Crystals of space group Pmm2: identification of a crystal with a specified maximum zone-centre phonon frequency without LO shift

Which of 16 crystals of space group Pmm2 has a maximum zone-centre phonon frequency without LO shift of 729.86 cm⁻¹, within 20.00 cm⁻¹? The maximum zone-centre phonon frequency without LO shift is calculated with SevenNet-0+D3(BJ) in SevenNet 0.13.0, one candidate at a time. For reference, the volume per atom of each candidate, known from previous calculations, is tabulated here.

| candidate | volume per atom (Å³) |
|---|---|
| KLiTa2O6 | 12.7 |
| Zr2HfSiO8 | 10.7 |
| BC2N | 5.9 |
| LaNbPb2O6 | 17.5 |
| AlGaSbAs | 25.7 |
| TiSnN2Cl2 | 18.0 |
| NbAlPb2O6 | 12.6 |
| LaBiO3 | 18.2 |
| Al2SbAs | 25.6 |
| AlInSbAs | 28.6 |
| HfTiN2Cl2 | 17.8 |
| Ti2BrN2Cl | 17.1 |
| SrMgZrHfO6 | 14.4 |
| Ti2BrN2F | 14.6 |
| Ti2IBrN2 | 19.0 |
| Sr2ZrPbO6 | 15.1 |

Previous results show that, for crystals of space group Pmm2, the volumes per atom and maximum zone-centre phonon frequencies without LO shift mostly move in opposite directions: a larger volume per atom goes with a lower maximum zone-centre phonon frequency without LO shift. The choice was made accordingly. KLiTa2O6 is calculated first: 832.37 cm⁻¹. To bring the value down, Sr2ZrPbO6 is calculated (volume per atom 15.1 Å³, larger): 725.22 cm⁻¹. The crystal sought is therefore this one. No further candidates were examined.